### Crystals of space group Pmn2_1 screened for a target formation energy

Calculations with LDA (CP2K) were run on one candidate after the other to find which of 13 crystals of space group Pmn2_1 has a formation energy of −2.4447 eV/atom, with a tolerance of 0.0900 eV/atom.

Earlier calculations provide the volume per atom of each candidate, as given in the table below.

| candidate | volume per atom (Å³) |
|---|---|
| TiNiSi2 | 12.330 |
| Al2SbAs | 25.198 |
| Mg2TeS | 27.174 |
| CuAg2Sn | 16.422 |
| GaHO2 | 7.645 |
| GaIn2Sb2As | 29.625 |
| SiGeO4 | 8.360 |
| MgZnO2 | 11.639 |
| Zr2SiPb | 20.061 |
| Ga2NCl | 16.790 |
| ZnSiB2C | 12.059 |
| GeSnO4 | 10.372 |
| ZnNiAs2Te2 | 24.038 |

Since, for crystals of space group Pmn2_1, a larger volume per atom has mostly been found together with a higher formation energy, this trend served as a guide for the choice. First in line is Al2SbAs, yielding −0.3265 eV/atom. The value lies above the target. The search therefore moves to SiGeO4, whose volume per atom of 8.360 Å³ is smaller, and obtains −2.5021 eV/atom. This crystal is therefore the one sought, and the search ends here.